## Finding the biaxial strain in the (111) plane that gives GaAs (zinc blende) a chosen density

The aim is to find the biaxial strain in the (111) plane that gives GaAs (zinc blende) a density of 5.57 g/cm³, to within 0.02 g/cm³. Runs with r2SCAN+rVV10 in VASP 6.6.1 settle the question. Runs are available only at the following settings: -4.5, -3, -1.5 and 0 %.

A first run at 0 % yields 5.33 g/cm³. At this point the value is too low. We know that stretching a crystal usually lowers its density. Following that, the next choice is -1.5 %, and the result is 5.45 g/cm³.

A straight line through the last two runs reaches the target at about -3.0 %. The nearest available setting is -3 %, which gives 5.58 g/cm³. That is within the tolerance of the target, so the search ends after three runs in total.